To find a net spin moment per atom of 0.22 μB, within 0.05 μB, among 9 crystals that contain nitrogen, we calculate the net spin moment per atom of single candidates in turn, with r2SCAN in GPAW. The crystal structures used here had been relaxed beforehand with PBE.

Earlier calculations give the following values of density of states near the Fermi level for the candidates.

```
candidate  structure  DOS within 0.2 eV of the Fermi level (states/eV per atom)
RbScFeN2       P-4m2                                                      0.399
AlFeAsN         P3m1                                                      0.482
Mn3GaN         Pm-3m                                                      0.632
Nb2CrWN4       P-3m1                                                      0.188
Fe3RhN         Pm-3m                                                      0.649
FeN        rock salt                                                      0.711
Cr2CN          P-3m1                                                      0.637
RbScCuN2       P-4m2                                                      0.175
CrN        rock salt                                                      0.372
```

Among crystals that contain nitrogen, a higher density of states near the Fermi level has mostly gone together with a larger net spin moment per atom in earlier results, and this guides our choice.

Our first candidate, Fe3RhN, has a net spin moment per atom of 1.92 μB. Since we are above the target, we choose a crystal with a lower density of states near the Fermi level. RbScCuN2, at 0.175 states/eV per atom, gives 0.19 μB. This crystal meets the requirement, which completes the search.